This section describes a search among 13 crystals of space group Cm for an effective electron mass of 0.161 mₑ (tolerance 0.040 mₑ). Candidates were calculated sequentially with PBEsol in VASP. All calculations used structures that had been relaxed beforehand with PBE.

Earlier calculations provide the band gap for every candidate. These values are collected in the following table.

```
candidate,band gap (eV)
K4Na2Al2AsP3,1.28
HfSi3Ge2N8,1.40
Mg3Zn5Te8,1.28
SiGeO4,4.07
ZrTi5N4O6,1.58
HfSiN2O,3.06
YAlGa4N6,1.94
Zn2Al3GaO8,2.11
Al3GaB2N6,3.90
Sc2AlGaB2N6,2.63
NaZr2HO5,2.83
Al2Ga3InN6,1.61
ScAlGa4N6,2.52
```

For crystals of space group Cm, earlier calculations indicate that the effective electron mass is mostly larger where the band gap is larger. This relation informed the order in which candidates were examined.

The first candidate is HfSiN2O, for which the effective electron mass comes out at 1.077 mₑ. As the result exceeds the target, we turned to K4Na2Al2AsP3, whose band gap is smaller (1.28 eV). The calculated value is 0.186 mₑ. This is the crystal sought, identified after two runs.